# Finding a specified change in volume per atom among bismuth-doped crystals that contain silicon

This protocol describes a search through 10 bismuth-doped crystals that contain silicon for a change in volume per atom of 1.8 %, within 0.2 %. The candidates are calculated one by one with MACE at the MACE-MPA-0 level.

Previous calculations provide the distance to the site's neighbours of all candidates, and we summarise them in the table that follows.

```
candidate  crystal structure                      defect  mean distance to neighbours (Å)
SiGeSn2O8               Cmmm  Bi-doped, cell of 24 atoms                            2.183
Si5GeN8                   Pm  Bi-doped, cell of 28 atoms                            2.102
Si2GeO6                   C2  Bi-doped, cell of 36 atoms                            2.145
BeSiN2                Pna2_1  Bi-doped, cell of 64 atoms                            2.147
VSiC2                   P3m1  Bi-doped, cell of 48 atoms                            2.273
Si5Ge3Sn6                 Cm  Bi-doped, cell of 28 atoms                            2.887
Si3N4                 P6_3/m  Bi-doped, cell of 28 atoms                            2.107
TiSi                    Pnma  Bi-doped, cell of 32 atoms                            2.745
Si3GeC2                I-4m2  Bi-doped, cell of 30 atoms                            2.301
Si3PbC4                 P3m1  Bi-doped, cell of 32 atoms                            2.230
```

Earlier results for bismuth-doped crystals that contain silicon show that those with a larger distance to the site's neighbours mostly have a smaller change in volume per atom. This guides the choice of the next candidate.

Run 1: Bi-doped Si2GeO6, which gives 4.7 %. Too high. The next candidate should have a larger distance to the site's neighbours, so we take Bi-doped TiSi, whose distance to the site's neighbours is 2.745 Å. Result: 3.1 %. The result is above the target. We therefore choose a candidate with a larger distance to the site's neighbours, namely Bi-doped Si5Ge3Sn6 (2.887 Å), and obtain 0.6 %. The search ends here without a match. The results so far and the rule that guided the search indicate that the wanted crystal should have a distance to the site's neighbours between 2.745 Å and 2.887 Å, but none of the untried candidates falls in that range. The closest result came from Bi-doped Si5Ge3Sn6, with 0.6 %. In all, three runs were made.